We searched 9 crystals of space group R3 for one with a band gap of 2.7 eV, within 0.1 eV, computing the band gap of each candidate in turn with r2SCAN in GPAW 26.7.0. Each structure was first relaxed with PBE, and these calculations started from the result.

We already had the mean atomic mass of each candidate, listed here.

| candidate | mean atomic mass (u) |
|---|---|
| LiTa2CuO6 | 52.8 |
| Li2NbSbO6 | 32.5 |
| ScGa2InO6 | 39.5 |
| GaIn3S6 | 60.7 |
| YGa2InO6 | 43.9 |
| CaSc2SnO6 | 34.5 |
| LiTa2AgO6 | 57.3 |
| Ca2ZrHfS6 | 54.2 |
| LiTa2AuO6 | 66.2 |

In earlier results for crystals of space group R3, the band gap was mostly smaller where the mean atomic mass was higher. The search uses this as a guide.

The search began with ScGa2InO6, with a result of 3.1 eV.

Since the result is too high, we chose YGa2InO6, whose mean atomic mass is higher at 43.9 u, and obtained 2.7 eV.

YGa2InO6 gives 2.7 eV, which meets the target of 2.7 eV after two runs.